Among 9 crystals of three elements, one with a volume per atom of 21.876 Å³, within 0.400 Å³, was sought. Each candidate was calculated in turn with MACE-MPA-0+D3(BJ) in MACE 0.3.16. Each candidate's mean atomic mass was known beforehand, as listed here.

| candidate | mean atomic mass (u) |
|---|---|
| Sn2Se3S (P3m1) | 84.40 |
| Ga2AsP (Cm) | 61.34 |
| GaCuO2 (R-3m) | 41.32 |
| MgSnO3 (R32) | 38.20 |
| LiTaO3 (R-3c) | 47.18 |
| ZnCd5O6 (P-3m1) | 60.29 |
| MgZn2O3 (Imm2) | 33.84 |
| TiGeO4 (P2_1/c) | 30.75 |
| Ge2N2O (Cmc2_1) | 37.85 |

The choice of the next candidate was guided by earlier results for crystals of three elements: in these, a higher mean atomic mass was mostly found together with a larger volume per atom. Ge2N2O was taken as the first candidate. Its volume per atom was 13.775 Å³. Being too low, this pointed to a crystal with a higher mean atomic mass. The choice was Ga2AsP, with 61.34 u, and it gave 21.631 Å³. With this, the crystal matching 21.876 Å³ had been found, after two runs.